### Tuning the density of Rb5ICl4 (P4/mmm): a search over pressure

This entry records a search for the pressure that brings the density of Rb5ICl4 (P4/mmm) to 2.88 g/cm³, with a tolerance of 0.02 g/cm³. Each run uses PBE in CP2K 2026.2. The settings open to calculation are limited to 0, 0.5, 1 and 1.5 GPa.

The first run, at 1.5 GPa, gives 3.21 g/cm³. At this stage the result is too high. It is known that pressure raises the density, so the search moved to 1 GPa, which gave 3.11 g/cm³.

A straight line through the last two runs reaches the target at about -0.15 GPa. The nearest available setting is 0 GPa, which gives 2.88 g/cm³. The result is within the tolerance, and no further runs are needed.